## A search over thickness of a film with (110) faces for a target mean nearest-neighbour distance in NiPd (P4/mmm)

This protocol describes a search for the thickness of a film with (110) faces at which the mean nearest-neighbour distance of NiPd (P4/mmm) equals 2.5822 Å within 0.0008 Å. All runs use EAM in LAMMPS. In this protocol, the allowed settings are fixed to 5.8, 7.7, 9.6 and 11.5 Å. Intermediate settings cannot be run.

At 11.5 Å, the first calculation gives 2.5994 Å. Because the opening run was made at an extreme setting and already gave a value that is too high, the search can only move in one direction. We continue with 9.6 Å, which yields 2.5944 Å.

Since the last step moved toward the target but fell short, we continue in the same direction to 7.7 Å, which yields 2.5867 Å. The last change helped but did not go far enough. Going on to 5.8 Å gives 2.5826 Å. The target is reached within the tolerance after four runs, and the search is complete.

All of the runs discussed so far are gathered below, in the order in which they were made.

```
thickness (Å)  mean nearest-neighbour distance (Å)
11.5                                        2.5994
9.6                                         2.5944
7.7                                         2.5867
5.8                                         2.5826
```